The question is which biaxial strain in the (110) plane gives Nb8Ni2SiSn (P422) a volume per atom of 17.17 Å³, within 0.02 Å³. Runs at several settings with PET-MAD-S 1.6 in UPET 0.3.1 answer it. For reference, the available settings are 0, +0.75, +1.5 and +2.25 %, and no others.

We begin at 0 %, which gives 16.91 Å³.

It is known that stretching a crystal usually gives it more volume. With the current value too low, the next setting to try is +1.5 %, which yields 17.18 Å³.

That is close enough to the target of 17.17 Å³, and the search stops here.

For reference, interpolating the results gives about +1.444 % as the setting for exactly 17.17 Å³.